We ask at which biaxial strain in the (001) plane the minimum optical phonon frequency of LaAlSi (I4_1md) reaches 102.1 cm⁻¹, within 0.8 cm⁻¹, and answer with PET-OMat-S calculations in UPET 0.3.1. Runs are available at -1, 0, +1 and +2 % and at no other setting.

We start at 0 % and obtain 103.7 cm⁻¹. Since the value exceeds the target and one run gives no direction, we add a run at -1 %. It returns 106.4 cm⁻¹.

The linear estimate from the last two runs points to about +0.6 %, so we run at +1 %, the closest available setting. It yields 101.7 cm⁻¹. This falls inside the tolerance, and no further run is needed.